### A target minimum optical phonon frequency among crystals that contain zinc

Which of the 13 crystals that contain zinc has a minimum optical phonon frequency of 78.12 cm⁻¹, within 4.00 cm⁻¹, is found by calculating candidates in turn with r2SCAN in the unnamed code.

Earlier calculations give the volume per atom for each candidate, as listed below.

| candidate | volume per atom (Å³) |
|---|---|
| Zn2Hg2TeSe2S (P3m1) | 26.523 |
| ZnSb (Pbca) | 24.449 |
| Zn4SiSnO8 (I-4) | 12.334 |
| CaMg2ZnCd2S6 (Cm) | 24.287 |
| HfZnO3 (R-3) | 11.530 |
| ZnCdTe2 (Pmn2_1) | 31.771 |
| ZnGa2O4 (spinel) | 10.315 |
| CdZnS2 (P-4m2) | 22.313 |
| Zn5Te2Se3 (R3m) | 25.032 |
| ZrTiZn2O6 (R3) | 10.935 |
| Zn2HgTe3 (P6_3mc) | 30.796 |
| ZnIn2Se4 (I-4) | 27.461 |
| ZnTlF3 (cubic perovskite) | 13.995 |

In earlier results for crystals that contain zinc, the volume per atom and the minimum optical phonon frequency mostly move in opposite directions: a larger volume per atom, a lower minimum optical phonon frequency. This trend guides the search among the candidates.

1. The search begins with ZnCdTe2, which gives 29.32 cm⁻¹.
2. The last result is too low, so the next candidate has a smaller volume per atom: CdZnS2, with 22.313 Å³. It gives 70.12 cm⁻¹.
3. Too low. Next is a crystal with a smaller volume per atom, namely ZnTlF3 (13.995 Å³), which gives 80.40 cm⁻¹.

The result is within the tolerance, so this is the crystal that was looked for.